**Biaxial strain in the (0001) plane as a route to a target volume per atom in CdSnO3 (R32)**

Task: find the biaxial strain in the (0001) plane that gives CdSnO3 (R32) a volume per atom of 13.10 Å³, within 0.04 Å³. The answer comes from r2SCAN calculations done in the unnamed plane-wave code. A run can be set up at -3, -1.5, 0, +1.5 and +3 %, but not at any other setting.

The first setting is -3 %, and it gives 12.51 Å³. The current result is too low, and stretching a crystal usually gives it more volume. The search therefore continues with 0 %, which gives 12.89 Å³.

By a linear estimate from the last two runs, the target lies at about +1.7 %. The next run uses the nearest setting, +1.5 %, and gives 13.10 Å³. This result is close enough to the target, so no further run is needed.